**Finding the biaxial strain in the (010) plane that gives WMo3N4 (Cm) a set mean nearest-neighbour distance**

For WMo3N4 (Cm), we search for the biaxial strain in the (010) plane that brings the mean nearest-neighbour distance to 2.1298 Å. A result within 0.0010 Å counts as a match. The method is r2SCAN, and the program is the unnamed code. The runs are limited to -2.4, -1.6, -0.8 and 0 %.

The first result, at 0 %, is 2.1515 Å. The value so far is too high. We know that stretching a crystal usually moves its atoms apart. So the next run used -1.6 %. It gave 2.1343 Å. The direction was right, but the step was too small. A run at -2.4 %, further along, gives 2.1293 Å. That is close enough to the target of 2.1298 Å. The search stops here. Between the runs, interpolation gives about -2.320 % for exactly 2.1298 Å.